## Finding the strain along [001] under uniaxial stress that gives TiNiSi (half-Heusler) a chosen density

This example asks at which strain along [001] under uniaxial stress the density of TiNiSi (half-Heusler) equals 5.411 g/cm³, to within 0.004 g/cm³. We answer it by calculations in Quantum ESPRESSO 7.5 with LDA. Calculations are available only at the following settings: -1.2, 0, +1.2 and +2.4 %.

We start at 0 % and obtain 5.468 g/cm³. The value so far is too high. Since stretching a crystal usually lowers its density, the next setting should lie on the side this indicates, so we try +2.4 %. It gives 5.410 g/cm³. This lies close enough to the target, and we stop here. An interpolation between the runs places a value of exactly 5.411 g/cm³ at roughly +2.36 %.